Which of 8 crystals that contain tin has a maximum zone-centre phonon frequency without LO shift of 228 cm⁻¹? A deviation of up to 10 cm⁻¹ is accepted. The maximum zone-centre phonon frequency without LO shift is computed with SevenNet-l3i5+D3(BJ) in SevenNet, for one crystal after another. Earlier calculations give the volume per atom for every candidate. They are listed below.

| candidate | volume per atom (Å³) |
|---|---|
| Pt2SnS6 (P-31m) | 19.71 |
| ZnSnO2 (I4mm) | 16.37 |
| MgSn5O6 (Pmm2) | 17.51 |
| HfSn4Se10 (P-3m1) | 25.93 |
| ZnSnO3 (R3m) | 12.10 |
| Sn4SeS7 (Pm) | 23.37 |
| MgSn5O6 (Cm) | 17.49 |
| MgZnSn2O6 (Pmc2_1) | 11.21 |

For crystals that contain tin, earlier results show a trend. Where the volume per atom is larger, the maximum zone-centre phonon frequency without LO shift is mostly lower. The choice of candidates follows this trend.

The first candidate is ZnSnO2. Its maximum zone-centre phonon frequency without LO shift comes out as 465 cm⁻¹. The target is lower than this result. The next choice is Sn4SeS7, whose volume per atom is larger, at 23.37 Å³. It gives 331 cm⁻¹. Since the value is too high, the next crystal needs a larger volume per atom. HfSn4Se10 has a volume per atom of 25.93 Å³. Its calculated value is 226 cm⁻¹. The sought crystal has been found. No further candidates are checked.